# Effective hole mass across crystals of space group R3m: search for a target value

This search looks for a crystal with an effective hole mass of 0.27 mₑ, within 0.03 mₑ, among 13 crystals of space group R3m. Each candidate in turn gets a PBE calculation in VASP. The following table lists the minimum direct gap for each candidate, taken from earlier calculations.

| candidate | minimum direct gap (eV) |
|---|---|
| Ca2MgZn2O5 | 1.47 |
| RbAgIBr | 2.17 |
| Al8P7N | 0.78 |
| Mg4TeSe3 | 1.52 |
| AlGa4N5 | 1.87 |
| Zn7CdTe8 | 0.80 |
| Zn2TeSe | 0.48 |
| Na2ZrAlBO6 | 3.01 |
| MgCd4Se5 | 0.73 |
| AlGa4P5 | 1.65 |
| Y2Sc4InN7 | 0.97 |
| AlGa4As5 | 0.36 |
| MgZn3O4 | 1.03 |

Among crystals of space group R3m, a larger minimum direct gap mostly goes with a larger effective hole mass, according to earlier results. The search uses this to choose among the candidates.

The search begins with AlGa4As5. Its effective hole mass comes out at 0.07 mₑ. To bring the result up toward the target, we choose a larger minimum direct gap: MgCd4Se5 with 0.73 eV, giving 0.23 mₑ. A linear estimate from the last two results points to a minimum direct gap near 0.82 eV. The closest remaining candidate is Zn7CdTe8, at 0.80 eV, and it yields 0.28 mₑ. This crystal matches the target of 0.27 mₑ, so no further candidate is needed.